# Selecting a crystal with a set minimum direct gap from crystals of three elements

The search covers 15 crystals of three elements and looks for a minimum direct gap of 5.247 eV within 0.100 eV. Each candidate is calculated in turn with AM05 in SIESTA. Each candidate's mean nearest-neighbour distance, as obtained in earlier calculations, is given here.

| candidate | structure | mean nearest-neighbour distance (Å) |
|---|---|---|
| AlIn2Sb3 | Imm2 | 2.73 |
| ZnPbTe2 | R3m | 2.78 |
| AlGaO3 | R3c | 1.89 |
| CsGeCl3 | cubic perovskite | 2.86 |
| MgZnTe2 | R3m | 2.70 |
| HfSi3O8 | C2/m | 1.81 |
| Ga2AsP | R3m | 2.40 |
| Mg3ZnO4 | P4/mmm | 2.11 |
| HfGe3F10 | Pmmm | 2.24 |
| Al4GaP5 | I-4m2 | 2.37 |
| W2MoO9 | P-3m1 | 1.90 |
| Zn2CdS3 | P3m1 | 2.37 |
| RbKH2 | P4/mmm | 2.94 |
| Si2N2O | Cmc2_1 | 1.68 |
| Zn4SeS3 | P3m1 | 2.35 |

For crystals of three elements, the minimum direct gap is mostly smaller where the mean nearest-neighbour distance is larger, according to earlier results. The next candidate is chosen on this basis.

The search starts with AlGaO3, whose minimum direct gap comes out as 3.797 eV. The result lies below the target, so the search moves to a smaller mean nearest-neighbour distance. Si2N2O, at 1.68 Å, gives 5.300 eV. This is the crystal being looked for. The search ends after two runs.